Using LDA in CP2K 2026.2, we look for the thickness of a film with (100) faces at which BSbO4 (I-4) has an ionisation energy of 6.436 eV, give or take 0.010 eV. Calculations are available only at the following settings: 4.8, 7.2, 9.6 and 12 Å.

A first run at 7.2 Å yields 6.636 eV.

This is above the target, and one run does not show which way to go, so a second run is made at 12 Å. It gives 6.718 eV.

That moved us away from the target. We turn around and try 4.8 Å, which gives 6.432 eV.

Since this is close enough to 6.436 eV, within the tolerance, no further runs are needed. The search took three runs in total.

The following table gives each run from the steps above, in the order in which they were made.

| thickness (Å) | ionisation energy (eV) |
|---|---|
| 7.2 | 6.636 |
| 12 | 6.718 |
| 4.8 | 6.432 |